Calculations with SIESTA at the LDA level are applied to 12 crystals of space group R-3m that contain selenium, one at a time, to find a crystal whose maximum zone-centre phonon frequency without LO shift is 278.4 cm⁻¹ within 10.0 cm⁻¹.

The mean nearest-neighbour distance of each candidate is known from earlier calculations and is listed in the following table.

| candidate | mean nearest-neighbour distance (Å) |
|---|---|
| CdPbSe2 | 2.865 |
| AlSiSe | 2.405 |
| MgAl2Se4 | 2.392 |
| GeSb2Se4 | 2.783 |
| CaPbSe2 | 2.952 |
| AuIrSe2 | 2.449 |
| SrPbSe2 | 3.059 |
| Bi2Te2Se | 3.054 |
| Sb2TeSe2 | 2.885 |
| NaCrSe2 | 2.617 |
| MgZnSe2 | 2.656 |
| Bi2Se3 | 2.908 |

Earlier results for crystals of space group R-3m that contain selenium show that those with a larger mean nearest-neighbour distance mostly have a lower maximum zone-centre phonon frequency without LO shift, and this trend guided the choice of candidates.

GeSb2Se4 is taken as the first candidate and yields 198.8 cm⁻¹. The value lies below the target, which points to a candidate whose mean nearest-neighbour distance is smaller. For NaCrSe2, with 2.617 Å, the result is 266.7 cm⁻¹. Since the target is undershot, the next candidate is AuIrSe2, whose mean nearest-neighbour distance is smaller at 2.449 Å, and it returns 284.2 cm⁻¹. The crystal thus satisfies the requirement, and the search concluded after three runs.